At which biaxial strain in the (11-20) plane does the in-plane stress of AlGaB3N5 (R3m) reach −4.99 GPa, within 0.90 GPa? You answer this with PET-OMat-S calculations in UPET. For this task, you pick your runs from -1.5, -0.75, +0.75 and +1.5 % and from nothing else.

The first run, at +0.75 %, gives 4.13 GPa. The current value is too high. From physics we know that more stretching needs more tensile stress, so −0.75 % is the sensible next choice. It yields −4.88 GPa. The value is within the tolerance, and the search ends after two runs.